Computational screening of crystals that contain cadmium by effective electron mass

Among 14 crystals that contain cadmium, we search for one with an effective electron mass of 0.11 mₑ within 0.01 mₑ. Candidates are computed one by one using r2SCAN in GPAW. For each candidate, the band gap from earlier calculations is shown below.

```
candidate           band gap (eV)
Ga2CdS4 (spinel)              1.9
In2CdSe3S (P1)                1.5
CdCl2 (rutile)                3.2
MgZn6CdO8 (Pm)                1.2
ZnCd5SeS5 (Cm)                1.5
Y2CdP2Br2 (R3m)               0.8
Zn2CdS3 (P3m1)                1.9
Li2CdSnS4 (I-42m)             2.4
MgCdHgS3 (P3m1)               1.2
Mg3CdTe2Se2 (Pmmm)            0.6
MgHfCdGeO6 (R3)               3.7
Zn3CdTe2Se2 (P3m1)            0.4
AlGa3Cd2Se8 (C2)              2.1
GaCdS2Cl (P2/m)               1.2
```

Guided by earlier results for crystals that contain cadmium, in which a larger band gap mostly accompanies a larger effective electron mass, the search picks candidates accordingly.

The calculation for GaCdS2Cl comes first and returns 0.23 mₑ. Next is Zn3CdTe2Se2, whose band gap of 0.4 eV is smaller. Its result is 0.11 mₑ. With this, the crystal sought is found after two runs.